Finding the biaxial strain in the (0001) plane at which NbMoCN (P3m1) has the desired density of states near the Fermi level

Calculations with PBE, run in VASP, are used to find the biaxial strain in the (0001) plane that gives NbMoCN (P3m1) a density of states near the Fermi level of 0.272 states/eV per atom within 0.008 states/eV per atom. Runs can be carried out at the following settings only: -2.4, -1.2, 0, +1.2 and +2.4 %.

The first run, at 0 %, gives 0.314 states/eV per atom. Since the result lies above the target and the direction is not yet known, a second run is made at -2.4 %, giving 0.249 states/eV per atom.

A linear estimate through the two latest runs gives about -1.6 %. The run at the nearest setting, -1.2 %, yields 0.277 states/eV per atom. This agrees with the target of 0.272 states/eV per atom within the tolerance. The search stops.